# Selection of a crystal from crystals that contain tellurium by its mean nearest-neighbour distance

Among 11 crystals that contain tellurium, one with a mean nearest-neighbour distance of 2.4665 Å is sought. The tolerance is 0.0200 Å. Calculations use LDA in SIESTA and cover one candidate per run. The table lists the known mean atomic mass of each candidate.

```
candidate,structure,mean atomic mass (u)
NbTe2,CdI2 type,116.04
ZrWTe2S2,Pm,99.06
Ti2Mo2Te7Se,P3m1,104.98
Hg4TeSe2S,P3m1,140.00
CdTe,zinc blende,120.00
Sc3SbTe6,R3m,102.22
Zn6TeSe5,P3m1,76.23
Ga4TeSe3,P6_3mc,80.43
ScGeSbTe4,Cmme,107.11
W3MoTe4S4,Pm,107.18
ZnInAsTe,R3m,95.68
```

The choice of candidates relies on earlier results for crystals that contain tellurium. There, the mean nearest-neighbour distance mostly rises with the mean atomic mass. Those with a higher mean atomic mass mostly have a larger mean nearest-neighbour distance.

Run 1: ScGeSbTe4. Result: 2.9100 Å.

Too high. The next pick is Zn6TeSe5, whose mean atomic mass is lower, at 76.23 u. It gives 2.4292 Å.

By a straight line through the last two points, the target needs a mean atomic mass of about 78.63 u. Of the remaining crystals, Ga4TeSe3 is closest with 80.43 u. It yields 2.4637 Å.

Its value meets the target of 2.4665 Å within the tolerance. The search stops with this crystal.